## Strain normal to the plane of Si7Ge (R3m) as a function of biaxial strain in the (0001) plane

The biaxial strain in the (0001) plane is sought at which the strain normal to the plane of Si7Ge (R3m) comes to 0.6 %, to within 0.2 %. Runs use CHGNet 0.3.0 with the chgnet package. The answer is limited to the computed settings, which are -2, -1, +1 and +2 %.

The search begins at -2 % with a result of 1.8 %. The value so far is too high. Since a crystal that is stretched in a plane usually gets thinner across it, the next run uses +1 %, which gives -0.8 %. A straight line through the last two runs reaches the target at about -0.6 %. The nearest available setting, -1 %, gives 0.7 %. The result meets the target of 0.6 % within the tolerance. The search is complete.